## Candidates for a given minimum direct gap among crystals of space group I-4

It is to be found which of 10 crystals of space group I-4 reaches a minimum direct gap of 1.418 eV to within 0.080 eV. For this, PBE calculations in Quantum ESPRESSO 7.5 are run on one candidate at a time. Values of mean nearest-neighbour distance from earlier calculations are given below for each candidate.

| candidate | mean nearest-neighbour distance (Å) |
|---|---|
| Sc2CdS4 | 2.47 |
| CaLa4ZnSe8 | 2.87 |
| VBi2SbO8 | 1.93 |
| ZnGa2Se4 | 2.46 |
| La4ZnHgSe8 | 2.73 |
| CaLa4HgSe8 | 2.95 |
| HfZn4SiO8 | 1.85 |
| CaLa4CdSe8 | 2.95 |
| SrLa4HgSe8 | 2.98 |
| La4MgHgSe8 | 2.86 |

Earlier results for crystals of space group I-4 show that those with a larger mean nearest-neighbour distance mostly have a smaller minimum direct gap. This trend is used to guide the choice of candidates.

A first calculation was made for Sc2CdS4, giving 2.631 eV. The last result lies above the target, which points to a crystal with a larger mean nearest-neighbour distance. SrLa4HgSe8, at 2.98 Å, produces 0.401 eV. The linear estimate based on the last two results is a mean nearest-neighbour distance of about 2.75 Å. Since La4ZnHgSe8, with 2.73 Å, comes nearest among the remaining candidates, it was chosen, and 1.448 eV was found. This is the crystal that was looked for, and no further candidates are examined. In total, three runs were required.